The task was to find a crystal with a minimum direct gap of 1.3 eV, within 0.1 eV, among 11 crystals that contain zinc. Calculations used optB88-vdW in SIESTA, one crystal after another. The table shows the mean nearest-neighbour distance of the candidates, as found in earlier calculations.

```
candidate           mean nearest-neighbour distance (Å)
Zn2InPN4 (I-4)                                   1.8460
Zn2CdGeO4 (Pm)                                   2.0053
Zn2Cd3HgTe6 (P3m1)                               2.7810
ZnGeN2 (R-3m)                                    2.1157
Zn3SeS2 (P3m1)                                   2.3916
ZnCdSeS (R3m)                                    2.4903
ZnBeS2 (P3m1)                                    2.1823
Zn2GaCuTe4 (I-42m)                               2.6267
Zn2SiSnO6 (R3)                                   1.8904
Zn2SeS (P-4m2)                                   2.4101
ZnPbO2 (P4mm)                                    2.1407
```

Among crystals that contain zinc, a larger mean nearest-neighbour distance had mostly gone with a smaller minimum direct gap in earlier results. We used this to choose. First came Zn2GaCuTe4. Its minimum direct gap was 0.5 eV. The value fell short, so we moved to a smaller mean nearest-neighbour distance. Zn3SeS2, at 2.3916 Å, gave 1.4 eV. This was the one. It met the target of 1.3 eV, and the search ended after two runs.